We are looking for a crystal with a density of 4.6 g/cm³, within 0.4 g/cm³, among 16 crystals that contain cobalt. The density of each candidate is calculated with PBEsol in VASP 6.6.1, one by one.

The table below gives the mean atomic mass, which is known for all candidates:

\begin{tabular}{lr}
\hline
candidate & mean atomic mass (u) \\
\hline
Al6CoNiRu (P-3m1) & 42 \\
Co3PdSi2Ge2 (Pm) & 61 \\
Na2LiCo3O6 (C2/m) & 27 \\
Hf6CoBi2 (P-62m) & 172 \\
InCo3Cu3Ag3Pd2 (P3m1) & 85 \\
Co3NiIr2 (C2/m) & 103 \\
CoCu (P-3m1) & 61 \\
MnFe6Co (R-3m) & 56 \\
CoNi2Pt12 (I4/m) & 168 \\
TiCo2Ag (P4/mmm) & 68 \\
Co5Cu3 (R-3m) & 61 \\
Y2MnCoPb2 (P-4m2) & 118 \\
FeCo6Pt (Cmcm) & 76 \\
AlCo4W (F-43m) & 74 \\
CoAg2Sn (P4/nmm) & 98 \\
Nb3Co (Pm-3n) & 84 \\
\hline
\end{tabular}

The choice is guided by a pattern seen earlier in crystals that contain cobalt. Those whose mean atomic mass is higher mostly have a higher density.

First up is Hf6CoBi2, and its density is 13.8 g/cm³.

That is too high, so the next pick has a lower mean atomic mass: TiCo2Ag, at 68 u. It gives 9.0 g/cm³.

The result is above the target, so we turn to a crystal with a lower mean atomic mass, namely Al6CoNiRu (42 u), which gives 4.6 g/cm³.

With this result, the search is over: this is the crystal we wanted, found after three runs.